We search among 9 crystals of space group P2_1/m that contain palladium for one with a density of states near the Fermi level of 1.435 states/eV per atom. A difference of 0.030 states/eV per atom is allowed. Each candidate is calculated in turn with PBEsol in GPAW 26.7.0.

We already have the volume per atom for all candidates from earlier calculations. They are listed below.

\begin{tabular}{lr}
\hline
candidate & volume per atom (Å³) \\
\hline
NiPdSn2 & 17.68 \\
FeCo2Pd & 11.90 \\
Ag2PdSn & 17.21 \\
Co2PdPt & 12.91 \\
CuPd2Sn & 15.16 \\
TiPdSi2 & 14.74 \\
PdPtSi2 & 14.78 \\
MnCo2Pd & 11.52 \\
PdPtGe2 & 16.02 \\
\hline
\end{tabular}

Earlier results hold a useful hint for crystals of space group P2_1/m that contain palladium. Those with a larger volume per atom tend to have a lower density of states near the Fermi level. So the volume per atom guides the search. Our first choice is Co2PdPt. The calculated density of states near the Fermi level is 1.075 states/eV per atom. The result is too low. A crystal with a smaller volume per atom should help. We choose MnCo2Pd, at 11.52 Å³, and get 1.416 states/eV per atom. This crystal meets the target of 1.435 states/eV per atom. The search ends after two runs.